## Selection of crystals of three elements by volume per atom

The objective is to find, among 11 crystals of three elements, a crystal whose volume per atom is 17.463 Å³ within 0.700 Å³. Each candidate is calculated separately with MACE-MPA-0 in MACE.

Each candidate is listed below together with its known mean atomic mass.

```
candidate         structure  mean atomic mass (u)
AlFe6Ge2              P-62m                  56.4
CsSnI3     cubic perovskite                 126.5
NbNO                   C2/m                  41.0
HfSi7C8                 R3m                  29.4
MnZn4S5                P3m1                  47.7
Cd2TeS                P-4m2                  96.1
InCuO                  Aem2                  64.8
Pt4SbP7                  R3                  93.2
MgAgF3     cubic perovskite                  37.8
Ni2CuSn                P3m1                  74.9
YGa3Pt                I-4m2                  98.6
```

Within crystals of three elements, earlier results show a larger volume per atom for most of those with a higher mean atomic mass. This serves as a guide in choosing among the candidates.

Starting with YGa3Pt, the calculation yields a volume per atom of 18.327 Å³. The result lies above the target, so Pt4SbP7 is taken next because of its lower mean atomic mass of 93.2 u. It gives 16.824 Å³. This is the crystal in question, and no further candidates are examined.